Searching among crystals that contain aluminium for a target mean nearest-neighbour distance

The task is to find, among 11 crystals that contain aluminium, a crystal with a mean nearest-neighbour distance of 2.5882 Å, within 0.0300 Å. Candidates are calculated one after another with SevenNet-l3i5 in SevenNet 0.13.0.

The candidates and their known mean atomic mass are as follows.

```json
[
  {"candidate": "Zr3Al3PdRh2", "structure": "P-62m", "mean atomic mass (u)": 74},
  {"candidate": "Al2Mo", "structure": "Cmmm", "mean atomic mass (u)": 50},
  {"candidate": "NbMn2Al", "structure": "Heusler", "mean atomic mass (u)": 57},
  {"candidate": "AlGaIn2O4", "structure": "P-3m1", "mean atomic mass (u)": 49},
  {"candidate": "Ta3Al4Ni2", "structure": "C222", "mean atomic mass (u)": 85},
  {"candidate": "Sr5AlHg4", "structure": "P4/mmm", "mean atomic mass (u)": 127},
  {"candidate": "Al2InP3", "structure": "P3m1", "mean atomic mass (u)": 44},
  {"candidate": "AlNiCu2", "structure": "Cmmm", "mean atomic mass (u)": 53},
  {"candidate": "AlMo4S8", "structure": "F-43m", "mean atomic mass (u)": 51},
  {"candidate": "Sc2AlN3", "structure": "Cmc2_1", "mean atomic mass (u)": 26},
  {"candidate": "ScAl3O6", "structure": "Cm", "mean atomic mass (u)": 22}
]
```

For crystals that contain aluminium, earlier results indicate that a higher mean atomic mass mostly goes with a larger mean nearest-neighbour distance, and the choice of candidates is guided by this.

1. For Ta3Al4Ni2, taken first, the result is 2.6243 Å.
2. Too high. We move to a lower mean atomic mass and take NbMn2Al, whose mean atomic mass is 57 u. The result is 2.6032 Å.

Since this is within the tolerance, this crystal is the one that was looked for.